Targeting a specified uniaxial stress in CdTe (P6_422) through control of strain along [0001] under uniaxial stress

The question addressed is which strain along [0001] under uniaxial stress brings the uniaxial stress of CdTe (P6_422) to -0.68 GPa, within 0.08 GPa. Answers are obtained from PBEsol calculations carried out in Quantum ESPRESSO 7.5. Within this study, a crystal can be evaluated at -2, -1, +1 and +2 % only.

A first calculation is made at -1 % and returns -0.43 GPa. The result up to this point is too high. Given that more stretching needs more tensile stress, the setting -2 % is examined next. It gives -0.63 GPa. With this result inside the tolerance, the search is complete after two runs.